At which biaxial strain in the (0001) plane does the band gap of GaIn3S6 (R3) come to 0.59 eV, within 0.02 eV? To answer this, r2SCAN calculations are run in VASP at several settings. No run can be made at settings other than -3, -1.5, 0, +1.5 and +3 %.

The search starts at 0 %, where the result is 0.92 eV. That is higher than needed. To find out which way to go, a second run is made at -1.5 %, with the result 1.01 eV. The last step increased the distance to the target, so the next setting, +1.5 %, lies on the other side. It gives 0.77 eV. A straight line through the last two runs reaches the target at about +3.8 %. The nearest available setting is +3 %, which gives 0.58 eV. This result is within the tolerance, so the search ends here.